Target: a volume per atom of 21.3 Å³ ± 0.1 Å³ for Ge (P4_32_12). The setting varied is biaxial strain in the (100) plane, and each run is a Tersoff calculation in LAMMPS. The available settings are limited to -1.5, 0, +1.5 and +3 %.

Starting at +1.5 %, the value obtained is 22.2 Å³. It is known that stretching a crystal usually gives it more volume. As the value at this point was too high, -1.5 % was chosen next and returned 21.3 Å³. The value is accepted, being within the tolerance, and the search ends.